I looked for the biaxial strain in the (100) plane at which the in-plane stress of TiVSi4 (F222) reaches 4.0 GPa, within 0.8 GPa, by calculating it with r2SCAN in VASP. Only -2, -1, +1 and +2 % can be used as settings.

Starting at +2 %, I obtain 7.5 GPa. The value so far is too high. Since more stretching needs more tensile stress, I moved to +1 %, which gave 4.0 GPa. That is close enough to the target of 4.0 GPa, and no further runs were needed.